Tuning the density of Ru3Mo2 (P-3m1) by pressure

Search over pressure for Ru3Mo2 (P-3m1). Target density: 11.492 g/cm³ within 0.020 g/cm³. Each run is a SevenNet-0 calculation in SevenNet 0.13.0. Calculations can be done for 0, 2.5, 5 and 10 GPa and for no other settings.

First setting 0 GPa. The value comes out as 11.077 g/cm³.

The result is too low. From physics, pressure raises the density. That points to 5 GPa as the next setting. 5 GPa gives 11.288 g/cm³.

By a straight line through the last two results, the target lies near 9.8 GPa. 10 GPa is the closest setting available. It yields 11.487 g/cm³.

This lies within the tolerance. The search ends.

All runs are listed below in the order they were made.

| pressure (GPa) | density (g/cm³) |
|---|---|
| 0 | 11.077 |
| 5 | 11.288 |
| 10 | 11.487 |